The question here is which pressure brings the lattice parameter a of SrF2 (fluorite) to 5.841 Å, within 0.010 Å. We answer it with PBE calculations in VASP. The choice is limited to the settings that can actually be calculated, namely 0, 2, 4, 6 and 8 GPa.

At 0 GPa, the first calculation comes out at 5.864 Å. Physics gives a clear hint here, since pressure usually shortens the lattice parameters. As the value so far is too high, the next step is 2 GPa, which yields 5.809 Å. Neither 0 GPa nor 2 GPa works. These neighbouring settings give results on either side of the target of 5.841 Å, but both fall outside the tolerance. The best we can do is 0 GPa, which gives 5.864 Å, while a straight line between the two results crosses the target at about 0.8 GPa.